# Determination of the thickness of a film with (001) faces at which Ti2N (I4_1/amd) attains a specified surface energy

For Ti2N (I4_1/amd), runs with PBE in Quantum ESPRESSO 7.5 were used to locate the thickness of a film with (001) faces that gives a surface energy of 1.889 J/m² ± 0.005 J/m². Calculations are available only at the following settings: 4.4, 6.7, 8.9 and 11.1 Å.

Starting at 8.9 Å, the value obtained is 1.898 J/m². The value is too high, and a single point does not indicate the direction of change. A second run at 4.4 Å gives 1.723 J/m². The results at 4.4 Å and 8.9 Å bracket the target. A run at the intermediate setting 6.7 Å gives 1.886 J/m². The result is close enough to 1.889 J/m², so no further runs are needed. The search took three runs.

The runs described above are listed in the table below in the order in which they were carried out.

```
thickness (Å)  surface energy (J/m²)
8.9                            1.898
4.4                            1.723
6.7                            1.886
```